At which shear strain between [0001] and [1-100] does the band gap of YAlO3 (R-3c) come to 8.205 eV, within 0.020 eV? This is answered with GLLB-SC in GPAW 26.7.0. Before these calculations, the structures were relaxed with PBEsol. The calculations cover only the settings 0, +1.12, +2.25 and +3.38 %.

A first run is made at 0 %. The result is 8.574 eV. Too high a result at the end of the range leaves only one direction open. The first run gave such a result. The next run therefore uses +1.12 %. It yields 8.457 eV.

A straight line through the last two runs reaches the target at about +3.5 %. The nearest setting available is +3.38 %. It gives 8.208 eV. With this, the target is reached. Three runs were needed in total.